I searched 9 crystals of space group Pm-3 for a density of 9.2 g/cm³ within 0.4 g/cm³. The density of each candidate was computed individually with LAK in VASP 6.6.1.

The mean atomic mass of each candidate is already known and is listed below.

```json
[
  {"candidate": "V6SiGe", "mean atomic mass (u)": 50.80},
  {"candidate": "V6GaSi", "mean atomic mass (u)": 50.43},
  {"candidate": "Ta7Ir", "mean atomic mass (u)": 182.36},
  {"candidate": "IrW7", "mean atomic mass (u)": 184.89},
  {"candidate": "Nb6AlSn", "mean atomic mass (u)": 87.89},
  {"candidate": "Cr6HgGe", "mean atomic mass (u)": 73.15},
  {"candidate": "Cr6CdGe", "mean atomic mass (u)": 62.13},
  {"candidate": "IrMo7", "mean atomic mass (u)": 107.98},
  {"candidate": "Ti7Ir", "mean atomic mass (u)": 65.91}
]
```

Earlier results show a tendency among crystals of space group Pm-3: a higher mean atomic mass mostly goes with a higher density. This served as a guide for the choice. I began with IrW7, which gave 18.8 g/cm³. With the result too high, a lower mean atomic mass was called for, and Cr6HgGe (73.15 u) came next, giving 9.2 g/cm³. With this result inside the tolerance, this crystal is the one sought, found after two runs.